### Solution: choosing one of the crystals that contain yttrium by its formation energy

I want to find, among 12 crystals that contain yttrium, one with a formation energy of -3.74 eV/atom within 0.10 eV/atom. Each candidate is calculated separately with r2SCAN in GPAW.

The mean atomic mass of each candidate is already known and listed below.

```
candidate,structure,mean atomic mass (u)
LaY5Al2O12,Cm,41.47
Y2Pd2Pb,P4/mbm,119.57
YSc5N6,P2/m,33.14
LaYH2O4,Pm,36.73
Y3Sc3FeP2,Amm2,57.71
YTeCl,P6_3mc,83.99
Y4P2S3,P-6m2,57.08
KYHf2O6,Amm2,58.10
YS,rock salt,60.48
YSc5N6,P-3m1,33.14
YSn2,cubic Laves,108.78
Y2Si2O7,P2_1/c,31.45
```

Earlier results for crystals that contain yttrium show that those with a higher mean atomic mass mostly have a higher formation energy. I use this to choose the next candidate.

I begin with Y2Pd2Pb and get a formation energy of -0.93 eV/atom.

The result is above the target. Next I try LaY5Al2O12, whose mean atomic mass is lower (41.47 u), and obtain -3.72 eV/atom.

This crystal meets the requirement, and the search ends.